# Which of the elemental crystals comes closest to the target c-axis Drude plasma energy

The question for this part of the work was which of 9 elemental crystals reaches a c-axis Drude plasma energy of 8.30 eV, within 0.20 eV. We answered it with WC calculations in SIESTA, one candidate after another.

For each of the candidates, the volume per atom is available from previous calculations, as shown below.

```
candidate,volume per atom (Å³)
Zn (hcp),13.472
Al (hcp),16.277
In (I4/mmm),26.234
Mg (hcp),22.530
Sn (I4_1/amd),27.528
Ag (hcp),16.899
Li (bcc),20.097
Cd (hcp),20.516
Na (bcc),36.433
```

Among elemental crystals, a larger volume per atom has generally gone together with a lower c-axis Drude plasma energy in earlier results, so the search was steered accordingly.

1. A first calculation, for Al, yielded a c-axis Drude plasma energy of 13.23 eV.
2. This is too high, so we turned next to a crystal with a larger volume per atom, namely Na, whose volume per atom is 36.433 Å³. It gave 6.20 eV.
3. Since the value lay below the target, the next candidate was Sn, which has a smaller volume per atom of 27.528 Å³, and its calculation returned 8.50 eV.

The search therefore stopped with this crystal as the one being looked for.